Find the biaxial strain in the (0001) plane that brings the density of GdH3O3 (P6_3/m) to 5.30 g/cm³ within 0.01 g/cm³. Calculations use MACE-MPA-0 in MACE 0.3.16. The runs are restricted to -1, -0.5, 0, +0.5 and +1 %, and no other settings are available.

The first run, at -1 %, gives 5.44 g/cm³.
The current result is too high. Given that stretching a crystal usually lowers its density, 0 % is the sensible next choice, and it yields 5.37 g/cm³.
A straight line through the two latest results meets the target near +1.00 %, so the next run is at +1 %: 5.30 g/cm³.
This falls within the tolerance, which ends the search.